Selecting one of the crystals that contain magnesium by its effective electron mass

We want a crystal among 11 crystals that contain magnesium whose effective electron mass is 0.439 mₑ to within 0.010 mₑ. Each candidate is calculated separately with LDA in VASP.

Known minimum direct gaps from earlier calculations, one per candidate:

| candidate | structure | minimum direct gap (eV) |
|---|---|---|
| Mg6TeSe5 | R3 | 2.308 |
| CaMgPt3O8 | R3m | 1.368 |
| MgZn2CdO4 | Pmm2 | 0.766 |
| MgGeO3 | P4mm | 2.719 |
| Mg2Zn3Te4Se | Imm2 | 1.353 |
| Mg2ZrSnS2O4 | I4/m | 1.759 |
| LaLuMgO4 | I4mm | 2.876 |
| MgZnSi2O6 | R3 | 5.000 |
| Mg2Zn3O5 | Cm | 1.623 |
| Mg3Zn5Te6Se2 | R3m | 0.758 |
| Mg6Te4SeS | P3 | 1.919 |

Earlier results for crystals that contain magnesium show that those with a larger minimum direct gap mostly have a larger effective electron mass. This guides the choice.

1. We begin with LaLuMgO4. Its effective electron mass comes out as 0.528 mₑ.
2. Since the value exceeds the target, we pick Mg6TeSe5, with a smaller minimum direct gap of 2.308 eV. Its result is 0.184 mₑ.
3. Drawing a straight line through the last two points gives a minimum direct gap of about 2.729 eV for the target. MgGeO3, with 2.719 eV, is the nearest remaining candidate and gives 0.255 mₑ.

No untried candidate has a minimum direct gap between 2.719 eV and 2.876 eV, which is where the results and the search rule place the wanted crystal. The search therefore stops here. Of all results, the one for LaLuMgO4 came closest, with 0.528 mₑ.